Choice of a crystal among crystals of the CsCl type by maximum zone-centre phonon frequency without LO shift

Among 11 crystals of the CsCl type, which one reaches a maximum zone-centre phonon frequency without LO shift of 228 cm⁻¹ within 5 cm⁻¹? r2SCAN calculations in the unnamed code test one candidate at a time. From earlier calculations, the candidates have the following values of bulk modulus:

```
candidate,bulk modulus (GPa)
TiCo,161
ZnAu,136
GaRu,226
CdAg,88
NbW,244
LuAu,106
RuSi,283
MgAu,92
YRh,117
YAu,95
MgAg,70
```

Among crystals of the CsCl type, a higher bulk modulus has mostly gone with a higher maximum zone-centre phonon frequency without LO shift in earlier results, and the search uses this as a guide.

The first candidate is YAu, with a maximum zone-centre phonon frequency without LO shift of 100 cm⁻¹. The value is too low. With a higher bulk modulus of 283 GPa, RuSi is next and gives 230 cm⁻¹. This is the crystal that was looked for, and the search stops here.